Which pressure gives LaCu2 (P6/mmm) a c-axis Drude plasma energy of 4.514 eV, within 0.020 eV? Runs with r2SCAN in the unnamed code settle it. Only 0, 2.5, 5, 7.5 and 10 GPa are available as settings for the runs.

The first run, at 0 GPa, gives 4.370 eV.

An extreme setting was tried first. Its result falls short of the target, which leaves settings on one side only. Next: 5 GPa, with 4.565 eV.

The target falls between the values at 0 GPa and 5 GPa. The run at 2.5 GPa, between the two, gives 4.484 eV.

The target 4.514 eV is bracketed by the neighbouring settings 2.5 GPa and 5 GPa, but neither result is close enough, so the search stops without a hit. 2.5 GPa is closest at 4.484 eV. Interpolating linearly yields about 3.4 GPa.